**Finding the share of O replaced by N at which SnO (P4/nmm) reaches a given density of states near the Fermi level**

At what share of O replaced by N does the density of states near the Fermi level of SnO (P4/nmm) reach 0.18 states/eV per atom, to within 0.01 states/eV per atom? We answer this with calculations using r2SCAN in VASP. The crystal structures used here had been relaxed beforehand with another method, r2SCAN+D3(BJ). In this exercise the calculations can be carried out only at the settings 0, 5, 12.5 and 25 %, so the answer must be chosen from among these values.

Starting at 12.5 %, we find 0.10 states/eV per atom. The result falls short of the target. To learn which way to go, we add a run at 0 %, which yields 0.04 states/eV per atom.

Drawing a straight line through the last two results, we expect the target near 29.2 %. We therefore run at 25 %, the closest setting available, and obtain 0.18 states/eV per atom. The result lies within the tolerance, and the search for 0.18 states/eV per atom is complete after three runs.